# Searching crystals that contain palladium for a wanted Young's modulus

Calculations with PET-OMat-S in UPET, one candidate at a time, should find which of 9 crystals that contain palladium has a Young's modulus of 62 GPa within 6 GPa.

Earlier calculations give the formation energy of each candidate, as the following table lists.

```json
[
  {"candidate": "Co4Pd (I4/mmm)", "formation energy (eV/atom)": 0.044},
  {"candidate": "MnZnPd2 (Pmmm)", "formation energy (eV/atom)": -0.405},
  {"candidate": "FeCo2Pd (P-6m2)", "formation energy (eV/atom)": 0.088},
  {"candidate": "Fe3Pd (P-3m1)", "formation energy (eV/atom)": 0.081},
  {"candidate": "BaSrHf2Pd4Bi4 (R3m)", "formation energy (eV/atom)": -0.604},
  {"candidate": "CoPd3B4 (Pm)", "formation energy (eV/atom)": -0.052},
  {"candidate": "Ga2PdPt (P4/mmm)", "formation energy (eV/atom)": -0.523},
  {"candidate": "Co3PdSi8 (C2/m)", "formation energy (eV/atom)": -0.399},
  {"candidate": "CoPdGe (P4/nmm)", "formation energy (eV/atom)": -0.317}
]
```

The choice follows a trend from earlier results for crystals that contain palladium: those with a higher formation energy mostly have a higher Young's modulus.

The search starts with Co4Pd, whose Young's modulus comes out as 224 GPa.

The result lies above the target. We therefore turn to BaSrHf2Pd4Bi4, whose formation energy of -0.604 eV/atom is lower, and obtain 67 GPa.

This crystal is therefore the one the search looks for.